This memo covers a search through 12 crystals that contain copper for a formation energy of -1.56 eV/atom, with a tolerance of 0.07 eV/atom. I run LDA calculations in CP2K on one candidate at a time. The table below gives the known mean atomic mass of each candidate.

| candidate | structure | mean atomic mass (u) |
|---|---|---|
| Cu6I3Br2F | P31m | 78.4 |
| TiCu2 | Cmcm | 58.3 |
| AlGaCu | Pmmm | 53.4 |
| GaCdCu | Pmmm | 81.9 |
| Cu2HgSiTe4 | Aem2 | 108.3 |
| YCuAs2 | P4/nmm | 75.6 |
| AlTlCu | Fmmm | 98.3 |
| AlCu | R-3m | 45.3 |
| CdCu3S4 | P4mm | 53.9 |
| In2CuAg | Pmm2 | 100.3 |
| AlCuO2 | P4mm | 30.6 |
| Mg2ZnCuO4 | Pmmm | 30.2 |

For crystals that contain copper, earlier results link a higher mean atomic mass to a higher formation energy in most cases. That guided which candidate I took.

1. I began with GaCdCu. Its formation energy comes out as 0.02 eV/atom.
2. That is too high, so the next candidate should have a lower mean atomic mass. I chose AlCuO2, whose mean atomic mass is 30.6 u. It gives -1.54 eV/atom.

That matches the target of -1.56 eV/atom, and the search ends after two runs.